We look for the thickness of a film with (11-20) faces that gives Si3C (P3m1) a mean nearest-neighbour distance of 1.9988 Å, within 0.0009 Å, using Tersoff calculations in LAMMPS 22 Jul 2025. For this exercise, the available settings are limited to 6.7, 8.4, 10.1 and 11.8 Å.

The search begins at 6.7 Å, which gives 1.9811 Å. Since the starting setting was an extreme one and its result came out too low, the search can only move in one direction. Trying 8.4 Å gives 1.9901 Å.

That moved in the right direction, though not far enough. Going further, to 11.8 Å, gives 1.9985 Å. This result lies within the tolerance, and the search ends here.